This section searches 10 crystals of space group I4/mmm for a density of 8.75 g/cm³ within 0.40 g/cm³, calculating one candidate after another with EAM in LAMMPS 22 Jul 2025.

Known mean atomic mass of the candidates:

| candidate | mean atomic mass (u) |
|---|---|
| Ag5AuPt6 | 158.90 |
| FeCo2 | 57.90 |
| Al7Pt | 47.99 |
| Au2Pt | 196.34 |
| Pt3Mo | 170.30 |
| W5Mo2 | 158.73 |
| FeCo2Ni2 | 58.22 |
| Co2NiPt5 | 143.99 |
| Ag8Au | 117.77 |
| Pd | 106.42 |

Earlier results for crystals of space group I4/mmm show that those with a higher mean atomic mass mostly have a higher density. This guides the choice of the next candidate.

1. Starting with W5Mo2, the calculated density is 16.60 g/cm³.
2. Too high. Next: FeCo2Ni2, with a lower mean atomic mass (58.22 u). Result: 8.69 g/cm³.

This crystal is the one sought, and the search ends after two runs.